We search for the strain along [100] under uniaxial stress that brings the volume per atom of Mg2SeS (P-4m2) to 24.122 Å³, with a tolerance of 0.010 Å³. Each run uses PBEsol in VASP 6.6.1. Only the settings -3, -2, -1 and 0 % are available for runs.

A first run at −3 % returns 24.029 Å³. It is known that stretching a crystal usually gives it more volume. The value so far is too low, so the next run uses −1 %, with a result of 24.203 Å³. The last two runs define a line that meets the target near −1.9 %. Running at −2 %, the nearest setting, gives 24.120 Å³. This falls within the tolerance. The search is complete after three runs.